The aim is to establish, by PBEsol calculations in VASP 6.6.1, the biaxial strain in the (001) plane at which the volume per atom of Al3GaAsP3 (Cm) equals 20.7 Å³ to within 0.1 Å³. The settings that can be calculated are -1, 0, +1 and +2 %. Values in between cannot be run.

The first run, at +2 %, gives 21.5 Å³. The result stands too high, and stretching a crystal usually gives it more volume. On that basis +1 % is chosen next and gives 21.2 Å³.

A straight line through the last two runs reaches the target at about -0.7 %. The nearest available setting is -1 %, which gives 20.7 Å³. That lies within tolerance, and no further runs are needed.

The runs described above are listed below in the order in which they were carried out.

| strain (%) | volume per atom (Å³) |
|---|---|
| 2 | 21.5 |
| 1 | 21.2 |
| -1 | 20.7 |